The search covers 10 crystals with the zinc-blende structure. Target: a bulk modulus of 91.9 GPa, tolerance 5.0 GPa. Each candidate is calculated separately with r2SCAN+D3(BJ) in VASP. Known mean nearest-neighbour distances of the candidates, from earlier calculations, are as follows.

```
candidate  mean nearest-neighbour distance (Å)
GaAs                                    2.4425
GaP                                     2.3505
InAs                                    2.6325
AlSb                                    2.6648
BP                                      1.9544
BAs                                     2.0640
BSb                                     2.2664
AlP                                     2.3598
CdSe                                    2.6438
SiC                                     1.8797
```

Guide for crystals with the zinc-blende structure: a larger mean nearest-neighbour distance mostly means a lower bulk modulus, according to earlier results.

Starting with CdSe, the calculated bulk modulus is 54.4 GPa. To raise the value, a crystal with a smaller mean nearest-neighbour distance is taken: AlP, at 2.3598 Å. Its result is 93.3 GPa. This crystal is the one sought. The search is complete.